Finding the biaxial strain in the (001) plane that gives Ag2Au3Sn (C2/m) the wanted mean nearest-neighbour distance

The question is at which biaxial strain in the (001) plane the mean nearest-neighbour distance of Ag2Au3Sn (C2/m) reaches 2.851 Å, within 0.001 Å. We answer it with r2SCAN calculations in the unnamed code. The set of possible runs is limited to -1.5, -1, -0.5 and 0 %.

So first we try -0.5 %. That gives 2.862 Å.

The value so far is too high. We know that stretching a crystal usually moves its atoms apart, so the next setting should lie on the side that corrects this. That points to -1.5 %, which gives 2.837 Å.

A straight line through the last two results hits the target at roughly -0.94 %. The nearest setting to that is -1 %, which gives 2.851 Å.

This result is within the tolerance, which ends the search.